### Net spin moment per atom of Co (fcc) tuned by share of Co replaced by Cu

Calculations with PBE in VASP 6.6.1 were used to find the share of Co replaced by Cu that brought the net spin moment per atom of Co (fcc) to 1.67 μB, within 0.07 μB. Only the settings 0, 25, 50 and 75 % were available for runs.

The series began at 25 %, with a result of 1.30 μB. Since the value was too low and one run gave no direction, the next run was placed at 75 %. Result: 0.32 μB. From a straight line through the last two points, the target lay at about 6 %. At 0 %, the nearest available setting, the result was 1.64 μB. This result was close enough to the target of 1.67 μB, within the tolerance, and the search was finished.